To find the pressure for which the lattice parameter c of Al2Mo (I4_1/amd) equals 23.7294 Å within 0.0020 Å, we run a series of SevenNet-l3i5 calculations in SevenNet. The choice is restricted to the settings 0, 2, 4 and 6 GPa, since runs are possible at these values only.

At 0 GPa, the starting point, the result is 23.7440 Å. So far the value is too high. Since pressure usually shortens the lattice parameters, the next run moves to the side that this points to, with 4 GPa, and gives 23.7339 Å. A straight line through the last two runs reaches the target at about 5.8 GPa. The nearest available setting is 6 GPa, which gives 23.7246 Å. No available setting works here. The neighbouring settings 4 GPa and 6 GPa bracket the target of 23.7294 Å, yet both miss it by more than the tolerance. The closest result comes from 4 GPa, at 23.7339 Å. Drawing a straight line between the two results puts the target at roughly 5.0 GPa.